### Finding the biaxial strain in the (001) plane that gives Na2Mn2SbAs (P4mm) a specified band gap

The task is to find the biaxial strain in the (001) plane at which the band gap of Na2Mn2SbAs (P4mm) reaches 0.183 eV, within 0.004 eV. This is answered by calculations with LDA in CP2K 2026.2. All calculations use crystal structures that had previously been relaxed with PBEsol. Runs are possible at -2.25, -1.5, -0.75 and 0 %, and at no intermediate or other setting.

The first run, at -2.25 %, gives 0.155 eV. The first run, at the extreme setting, gave a value that was too low, which leaves only one direction open. The run at -1.5 % comes next and yields 0.185 eV. This lies within the tolerance of the target value, and no further runs are needed.